Goal: a work function of 4.71 eV, within 0.02 eV, among 8 films that contain tin. Method: PBEsol in GPAW, applied to one candidate after another. Previous calculations already give one property for each candidate. That property is the mean nearest-neighbour distance. The table shows it.

```
candidate         crystal structure                    film  mean nearest-neighbour distance (Å)
MnNi2Sn(110)                Heusler                   6.3 Å                               2.5149
CoSn(10-10)                  P6/mmm                  15.1 Å                               2.5469
NiAuPdSn(11-20)                P3m1                   4.0 Å                               2.5112
ZnSnSb2(110)                  I-42d                   6.7 Å                               2.6666
CuAuSn2(010)                   Pnnm                   7.3 Å                               2.6448
Si2Sn(100)                   I4/mmm                   6.7 Å                               2.6032
Hf3Be2Sn5(11-20)                  –  8 Å, Be at the surface                               2.7984
GaSn2Pb2(100)                  P2/c                  18.3 Å                               2.9007
```

We know something from earlier results. In films that contain tin, the work function is mostly smaller when the mean nearest-neighbour distance is larger. The search uses this.

The first candidate is Hf3Be2Sn5(11-20). Its work function comes out as 4.15 eV.

Too low. The next choice is MnNi2Sn(110), whose mean nearest-neighbour distance is smaller, at 2.5149 Å. Its result is 4.61 eV.

The result is too low. NiAuPdSn(11-20) has a smaller mean nearest-neighbour distance, namely 2.5112 Å. It comes out at 4.69 eV.

The target was 4.71 eV. This crystal meets it, so the search stops here.